The task is to find, among 11 potassium-doped crystals, a crystal whose change in volume per atom is 3.53 %, with a tolerance of 0.20 %. Each candidate is calculated in turn using PBEsol in Quantum ESPRESSO. For each candidate, the distance to the site's neighbours is already known from previous calculations. These values are collected below.

```
candidate,crystal structure,defect,mean distance to neighbours (Å)
Cs2NaLaCl6,Fm-3m,"K-doped, cell of 40 atoms",2.831
NaAsF6,R-3,"K-doped, cell of 32 atoms",2.578
Ba4Nb2O9,P6_3/m,"K-doped, cell of 30 atoms",2.600
Cs2AgBiCl6,Fm-3m,"K-doped, cell of 40 atoms",2.897
BaZrO3,cubic perovskite,"K-doped, cell of 35 atoms",3.015
TiO2,I4_1/amd,"K-doped, cell of 30 atoms",2.563
TlPF6,R-3m,"K-doped, cell of 32 atoms",3.050
BaFe2AsP,I4mm,"K-doped, cell of 25 atoms",3.603
SrTl,P4/mmm,"K-doped, +2.4% biaxial strain in the (001) plane, cell of 32 atoms",3.758
LaVGe3,P6_3/mmc,"K-doped, cell of 30 atoms",3.130
AgAuF4,I4/mcm,"K-doped, cell of 24 atoms",2.650
```

Earlier results for potassium-doped crystals show that those with a larger distance to the site's neighbours mostly have a smaller change in volume per atom. This guides the choice of the next candidate.

1. The search begins with K-doped Cs2AgBiCl6, for which the calculation gives 2.33 %.
2. The result is below the target. We therefore move to a smaller distance to the site's neighbours and take K-doped Cs2NaLaCl6 (2.831 Å), which gives 3.49 %.

This is the crystal that was sought, so the search stops after two runs.